## Films that contain mercury with a given work function

The work function of 10 films that contain mercury is calculated one by one with PBEsol in VASP until one comes to 3.63 eV within 0.04 eV.

Earlier calculations provide the mean nearest-neighbour distance for all candidates, as shown here.

```
candidate         crystal structure                     film  mean nearest-neighbour distance (Å)
CaHg(110)                         –  10 Å, Hg at the surface                               3.1675
AlAuHg(001)                       –   9 Å, Hg at the surface                               2.7996
YHg(110)                  CsCl type                   10.4 Å                               3.1329
HgP2(11-20)                P6_3/mmc                    8.2 Å                               2.3901
LaHg2(11-20)                 P6/mmm                   12.5 Å                               3.0409
LiHg(110)                 CsCl type                   11.5 Å                               2.8086
La3Ga4Hg2(11-20)                  –   8 Å, Ga at the surface                               2.9983
LiCu2Hg(0001)                     –   7 Å, Cu at the surface                               2.5309
HgPt3(111)               Cu3Au type                   11.5 Å                               2.7906
Zn2Hg3(101)                       –  12 Å, Zn at the surface                               2.9139
```

In earlier results for films that contain mercury, those whose mean nearest-neighbour distance is larger mostly have a smaller work function. The selection follows this rule, restricted to films that contain mercury.

The first candidate is CaHg(110), with a work function of 3.28 eV. The result falls short of the target. Next is La3Ga4Hg2(11-20), whose mean nearest-neighbour distance is smaller at 2.9983 Å, and it gives 3.83 eV. Linear estimate: a mean nearest-neighbour distance of about 3.0598 Å. The nearest remaining candidate, LaHg2(11-20) (3.0409 Å), gives 3.92 eV. The result for LaHg2(11-20) moved away from the target, against the rule of thumb, so the mean nearest-neighbour distance is not all that counts. The search continues. The next candidate, YHg(110), has a larger mean nearest-neighbour distance of 3.1329 Å and gives 3.62 eV. This crystal is the one that was looked for. No further candidates are checked.